Using PET-OMat-S in UPET, we look for the strain along [010] under uniaxial stress that brings the mean nearest-neighbour distance of Cd4SeS3 (Amm2) to 2.589 Å, within 0.001 Å. We can run calculations at -1.5, 0, +1.5 and +3 % and at no other settings.

The first run, at 0 %, gives 2.585 Å. The current value is too low. It is known that stretching a crystal usually moves its atoms apart, so +3 % is the sensible next step. The run at +3 % gives 2.594 Å.

On a straight line through the two most recent points, the target would be met at about +1.3 %. The closest available setting, +1.5 %, gives 2.589 Å. That is close enough to the target of 2.589 Å, and the search stops after three runs.

For reference, all runs are set out here in chronological order.

| strain (%) | mean nearest-neighbour distance (Å) |
|---|---|
| 0 | 2.585 |
| 3 | 2.594 |
| 1.5 | 2.589 |